At which pressure does the lattice parameter a of ZrTiO4 (R-3m) reach 3.507 Å, within 0.001 Å? We answer this with PBEsol calculations in Quantum ESPRESSO. The available settings are 0, 1.5, 3 and 6 GPa. No other settings can be run.

First run: 6 GPa, giving 3.488 Å. The last result is too low, and pressure usually shortens the lattice parameters. The next setting is 3 GPa. It yields 3.501 Å. A linear estimate from the last two runs puts the target near 1.6 GPa. We run at 1.5 GPa, the closest setting, and get 3.507 Å. This is within the tolerance, so the search ends.

Runs, in the order they were made:

```
pressure (GPa)	a (Å)
6	3.488
3	3.501
1.5	3.507
```